**Tuning the lattice parameter c of Bi2Se3 (R-3m) by pressure**

To find the pressure at which Bi2Se3 (R-3m) had a lattice parameter c of 28.08 Å, within 0.05 Å, a series of MACE-MPA-0+D3(BJ) calculations was run in MACE. Runs were possible at 0, 1.5, 3 and 6 GPa and at no intermediate or further settings.

The first value obtained, at 3 GPa, was 27.80 Å.

The result up to this point had been too low. As pressure usually shortens the lattice parameters, 0 GPa lay on the side that should correct this, and it gave 28.55 Å.

A linear estimate from the last two runs put the target at about 1.9 GPa, so the next run was made at the nearest available setting, 1.5 GPa. It gave 28.06 Å.

That value was close enough to 28.08 Å, and no further runs were made. In total the search took three runs.